Problem: at which share of S replaced by Te does the mean nearest-neighbour distance of GeS (rock salt) reach 2.88 Å, within 0.01 Å? I answer this with PBE calculations in VASP 6.6.1. Runs are only possible at 0, 25, 50, 75 and 100 %.

I start at 75 %, which gives 2.95 Å. This is too high, and one run does not tell me which way to go, so I try 100 %. It gives 3.00 Å. I draw a straight line through the last two results. It meets the target near 40 %, so I run at 50 %, the closest setting, and get 2.88 Å. The result lies within the tolerance, and I end the search.